Using VASP with HSE06+D3, the search determines the share of Al replaced by Ga at which the lattice parameter b of Al2Te5 (C2/m) equals 4.1508 Å, within a tolerance of 0.0004 Å. Runs are possible only at the following settings: 0, 25, 50, 75 and 100 %.

A first calculation at 25 % yields 4.1463 Å.

Because the result is too low and one run cannot tell which way to go, 75 % is tried as a second setting, giving 4.1501 Å.

The value approached the target but did not reach it, so the next run is made further along, at 100 %, giving 4.1521 Å.

The settings 75 % and 100 % are neighbours among those available, and the target of 4.1508 Å lies between their results, yet neither result falls within the tolerance. The closest is 75 %, with 4.1501 Å. A straight line between the two results reaches the target at about 84 %.

The following table gathers the runs from the preceding steps, kept in the order in which they were made.

```
share replaced (%)	b (Å)
25	4.1463
75	4.1501
100	4.1521
```